The search varies the biaxial strain in the (11-20) plane until the volume per atom of LiCoO2 (R-3m) matches 7.713 Å³ within 0.009 Å³, using PBEsol in VASP. Runs are possible at -1.5, -1, -0.5 and 0 % only.

Starting at 0 %, the calculation gives 7.891 Å³. The value so far is too high. Since stretching a crystal usually gives it more volume, the search moves to -1 %, which gives 7.775 Å³. The last two runs, joined by a straight line, point to about -1.53 %. The search takes -1.5 %, the nearest available, and obtains 7.717 Å³. This meets the target of 7.713 Å³ within the tolerance, so no further run follows.